The search determines the strain along [001] under uniaxial stress at which the mean nearest-neighbour distance of NiIrSiGe (Pmc2_1) reaches 2.3728 Å to within 0.0005 Å, using r2SCAN calculations in VASP. Values exist only at 0, +1.2, +2.4 and +3.6 %, with no intermediate settings.

Initially, at 0 %, the value is 2.3639 Å. It is known that stretching a crystal usually moves its atoms apart. As the value obtained so far is too low, +1.2 % is chosen next and yields 2.3685 Å. By a straight line through the two latest runs, the target lies at about +2.3 %, so +2.4 % is next, giving 2.3726 Å. The result matches the target of 2.3728 Å within the tolerance, so the search ends after three runs.